Among 10 films that contain strontium, the aim was a surface energy of 1.01 J/m² to within 0.03 J/m². Each candidate was calculated in turn with MACE-MPA-0 in MACE.

Earlier calculations had given the mean nearest-neighbour distance for every candidate, as listed below.

| candidate | crystal structure | film | mean nearest-neighbour distance (Å) |
|---|---|---|---|
| Sr2Ag2PbAs(11-20) | P-6m2 | 7.1 Å | 2.8841 |
| Sr2MgWO6(100) | I4/m | 11.1 Å | 2.0396 |
| SrFePdGe2(100) | I-4m2 | 6.4 Å | 2.5851 |
| BaSrBi(100) | Imm2 | 10.3 Å | 3.5121 |
| Sr2N(11-20) | R-3m | 5.7 Å | 2.4061 |
| Sr5TeSe4(001) | I4/m | 12.6 Å | 3.1296 |
| BaSrPt2Sb6(110) | Amm2 | 10.6 Å | 2.8120 |
| SrLaGaO4(100) | I4mm | 9.6 Å | 2.1000 |
| SrCO3(001) | Pnma | 17.0 Å | 1.5534 |
| SrZn2Si2(010) | Imm2 | 4.4 Å | 2.6478 |

For films that contain strontium, a larger mean nearest-neighbour distance had mostly come with a lower surface energy in earlier results, so the search followed that trend. We started with SrZn2Si2(010), which gave 0.64 J/m². To bring the value up, we picked Sr2MgWO6(100), with a smaller mean nearest-neighbour distance of 2.0396 Å, and obtained 1.25 J/m². A linear estimate from the last two results gave a mean nearest-neighbour distance of about 2.2789 Å. The closest remaining candidate was Sr2N(11-20) (2.4061 Å), which gave 0.61 J/m². Following a straight line through the last two points to a mean nearest-neighbour distance of about 2.1770 Å, we chose SrLaGaO4(100) (2.1000 Å). The result was 1.04 J/m². It met the target of 1.01 J/m², so no further crystals were examined.